## A target ionisation energy among films that contain silicon

One of 12 films that contain silicon is to be found whose ionisation energy is 4.868 eV, to within 0.100 eV. HSEsol calculations in VASP treat one candidate at a time. Before these calculations, each structure was relaxed with PBE. Table: band gap for each candidate, from earlier calculations.

```
candidate           crystal structure                    film  band gap (eV)
SiGeO4(001)                    P2_1/c                   7.1 Å           4.87
Cd2Si2BiAs3(11-20)                  –  8 Å, Bi at the surface           0.68
Si5Se2O8(001)                       –  9 Å, Se at the surface           3.49
SiGe(110)                 zinc blende         7.9 Å, H-capped           1.85
SiO2(001)                           –   9 Å, O at the surface           5.20
Si2Ge3Sn(100)                   I-4m2         4.1 Å, H-capped           2.10
Si2Ge(11-20)                     P3m1         3.9 Å, H-capped           2.82
Si3SnC4(11-20)                    R3m                   6.4 Å           1.25
TiSiO4(100)                    Pmn2_1                   8.5 Å           3.74
SiGeSn(010)                        Cm         8.4 Å, H-capped           1.80
Si5S2O8(001)                        –   9 Å, S at the surface           4.07
SiC(10-10)                   wurtzite         8.0 Å, H-capped           3.90
```

In earlier results for films that contain silicon, band gaps and ionisation energies mostly rise together. A larger band gap thus suggests a higher ionisation energy. The search starts with Si2Ge3Sn(100), which gives 5.180 eV. The value exceeds the target, so the choice moves to a smaller band gap. SiGeSn(010) (1.80 eV) gives 5.082 eV. Drawing a straight line through the last two results gives a band gap of about 1.14 eV. The closest remaining crystal is Si3SnC4(11-20), at 1.25 eV, with 5.781 eV. Here the rule of thumb fails: Si3SnC4(11-20) moved the result away from the target. Band gap is not the whole story. The search goes on. To lower the result, the next crystal has a smaller band gap: Cd2Si2BiAs3(11-20), 0.68 eV, giving 4.813 eV. This is the crystal sought, and the search stops here after four runs.